Searching among crystals of space group R3 that contain nitrogen for a wanted mean nearest-neighbour distance

My aim was to find a crystal among 10 crystals of space group R3 that contain nitrogen with a mean nearest-neighbour distance of 1.9408 Å, allowing a deviation of 0.0200 Å. Each candidate was calculated separately with r2SCAN in VASP 6.6.1.

The candidates and their known mean atomic mass are given in the following table.

| candidate | mean atomic mass (u) |
|---|---|
| Cd2Ge2N3Cl3 | 51.8 |
| Ga5BN6 | 37.0 |
| Zr6CN3 | 60.1 |
| CsCdN3O6 | 34.8 |
| ScIn5N6 | 58.6 |
| In5BN6 | 55.7 |
| Ga5InN6 | 45.6 |
| ScGa5N6 | 39.8 |
| Ge4P5N3 | 40.6 |
| Al5BN6 | 19.1 |

Among crystals of space group R3 that contain nitrogen, a higher mean atomic mass mostly goes with a larger mean nearest-neighbour distance, according to earlier results. This helped me decide which candidate to try.

For Zr6CN3, the first candidate, I got a mean nearest-neighbour distance of 2.2744 Å. To bring the result down, I went to Ge4P5N3, which has a lower mean atomic mass (40.6 u). Its result was 1.9353 Å. This crystal is the one I was looking for, so the search ended there.